The question here is what pressure brings the mean nearest-neighbour distance of VC (rock salt) to 2.0199 Å, within 0.0020 Å. Runs with PBEsol in Quantum ESPRESSO 7.5 are used to find it. Calculations exist at 0, 5, 10, 15 and 20 GPa. Settings in between were not run.

Starting at 0 GPa, the calculation gives 2.0579 Å. The current value is too high, and pressure usually brings the atoms closer together. The search therefore moves to 10 GPa, which gives 2.0382 Å. A linear estimate from the last two runs gives about 19.3 GPa. The next run is therefore at 20 GPa, the nearest available setting, and the result is 2.0209 Å. This is within the tolerance, and the search ends after three runs.